Which of 12 crystals that contain thulium has a volume per atom of 14.0 Å³, within 0.4 Å³? To find out, I calculated the volume per atom with PBE in VASP for one candidate after another.

The mean atomic mass of each candidate was already known. I list it below.

```
candidate    structure  mean atomic mass (u)
Tm2CoB2           Pnma                    84
Tm2CoGePb         C2/m                   135
TmNiSn4           Cmmm                   117
TmNi2Si2        I4/mmm                    68
Tb2TmAl8Co3       Immm                    63
BaTm2NiSe5      I4/mcm                   103
Tm3Ni8Si4       P6_3mc                    73
Tm3Fe4Si4         Immm                    77
TmMn2Si       P6_3/mmc                    77
Tm3Fe13B2       P6/mmm                    70
TmYAg2         Heusler                   118
Tm4Mn2FeC6        C2/m                    70
```

The choice of candidates follows earlier results for crystals that contain thulium: there, those whose mean atomic mass is higher mostly have a volume per atom that is larger as well. The search began with Tm3Fe13B2, which gave a volume per atom of 13.2 Å³. That is too low, so I moved to a crystal with a higher mean atomic mass: Tm3Fe4Si4, at 77 u. It gave 15.9 Å³. Following a straight line through the last two results leads to a mean atomic mass of about 72 u. I ran Tm3Ni8Si4, the nearest remaining candidate at 73 u, and obtained 14.0 Å³. The value is close enough to 14.0 Å³, so this crystal is the one I wanted, found after three runs.